We searched for the biaxial strain in its plane that brought the band gap of HfBrN (single layer) to 1.831 eV, within 0.010 eV, using PBEsol calculations performed with GPAW. The grid of settings comprised 0, +1, +2 and +3 % only.

The first run, at 0 %, gave 2.010 eV. The starting run was made at the end of the available range, and its value was too high. Only settings on one side were left, and +2 % was tried next. It gave 1.832 eV. This was within the tolerance, and the search ended.